Which of the sheets that contain iodine has the required band gap?

Here we search 14 sheets that contain iodine for a band gap of 2.96 eV, allowing 0.10 eV either way. Every calculation is an r2SCAN+rVV10 run in VASP, made for one candidate before moving on.

Earlier calculations have provided the mean nearest-neighbour distance for every candidate. These are collected in the following table.

| candidate | form | mean nearest-neighbour distance (Å) |
|---|---|---|
| CdI2 | single layer | 3.00 |
| ZrIN | 2 layers | 2.46 |
| YCI | 2 layers | 2.25 |
| PbIBr | single layer | 3.10 |
| Hf2IBrN2 | single layer | 2.41 |
| Mg3ICl5 | single layer | 2.54 |
| MoPI | 4 layers | 2.56 |
| PbIF | 2 layers | 2.82 |
| BiTeI | 2 layers | 3.12 |
| FeCoPI | 3 layers | 2.23 |
| GeI2 | 2 layers | 3.00 |
| PbI2 | single layer | 3.23 |
| TlI | 3 layers | 3.30 |
| ZrI2 | 2 layers | 2.94 |

Earlier results for sheets that contain iodine show that those with a larger mean nearest-neighbour distance mostly have a larger band gap. We use this to guide the choice.

The search opens with Hf2IBrN2, which gives 1.24 eV. The target has not been reached, and so the next choice is PbIF, with a larger mean nearest-neighbour distance (2.82 Å). This gives 2.45 eV. That is too low, so we turn to a crystal with a larger mean nearest-neighbour distance: CdI2, whose mean nearest-neighbour distance is 3.00 Å. It gives 2.89 eV. This is the crystal that meets the target of 2.96 eV, and we stop after three runs.